Matching the band gap of WO3 (ReO3 type) to a target through the biaxial strain in the (001) plane

We searched for the biaxial strain in the (001) plane that brings the band gap of WO3 (ReO3 type) to 0.50 eV within 0.01 eV, using PBEsol in VASP 6.6.1. The possible settings are 0, +0.8, +1.6 and +2.4 %, and no others.

The run at 0 % comes first and gives 0.54 eV. With the first run at an extreme setting and its value too high, the search can only continue to one side. +1.6 % gives 0.46 eV. From a straight line through the last two runs, the estimate is +0.80 %. The run at +0.8 %, nearest to it, gives 0.50 eV. This lies close enough to the target of 0.50 eV, and the search is complete after three runs.